Finding the pressure that gives Sn (diamond) a chosen density

At which pressure does the density of Sn (diamond) reach 5.47 g/cm³, within 0.01 g/cm³? We answer this with PBE calculations in GPAW. We can run the calculation only at 0, 0.5, 1 and 2 GPa.

A first calculation at 0 GPa returns 5.40 g/cm³. So far the value is too low. Given that pressure raises the density, the search turns to 1 GPa, where the calculation yields 5.54 g/cm³.

From a linear estimate through the last two points, the target lies at about 0.50 GPa. At 0.5 GPa, the closest available setting, the calculation gives 5.47 g/cm³. With this value inside the tolerance, the search stops. It takes three runs in all.